Here 11 crystals that contain sulfur are searched for a volume per atom of 24.063 Å³, within 0.600 Å³. PET-OMat-S runs in UPET take them one after another.

The mean atomic mass is already known for every candidate:

| candidate | structure | mean atomic mass (u) |
|---|---|---|
| Hg5Te2S3 | R3m | 135.43 |
| HgSbS2 | R-3m | 96.62 |
| Hf2SN2 | P6_3/mmc | 83.41 |
| ZnAlInTe2S2 | C2 | 75.21 |
| MgZn2S3 | Imm2 | 41.87 |
| ZnHgS2 | P3m1 | 82.52 |
| Cd4Te2SeS | I-42m | 101.98 |
| Pb4SeS3 | R-3m | 125.49 |
| PrMnSO2 | P4/mmm | 51.98 |
| Cd6Se5S | C2/m | 91.78 |
| ZrWSn2Se4S4 | P2 | 79.72 |

For crystals that contain sulfur, a higher mean atomic mass has mostly come with a larger volume per atom in earlier results, and the choice uses this.

Hf2SN2 comes first, with a volume per atom of 14.259 Å³. The last result is below the target, so the search moves to a higher mean atomic mass. Pb4SeS3, with 125.49 u, gives 27.773 Å³. Above target, so Cd4Te2SeS is chosen for its lower mean atomic mass of 101.98 u. It yields 32.001 Å³. Against the tendency, Cd4Te2SeS landed further from the target. Clearly mean atomic mass alone does not decide. To bring the value down, the next candidate has a lower mean atomic mass: Cd6Se5S (91.78 u). It returns 23.277 Å³. A straight line through the last two results puts the target at a mean atomic mass of about 92.70 u. Closest among those left is HgSbS2 (96.62 u), which gives 23.867 Å³. The search ends here, after five runs. This crystal is the one sought.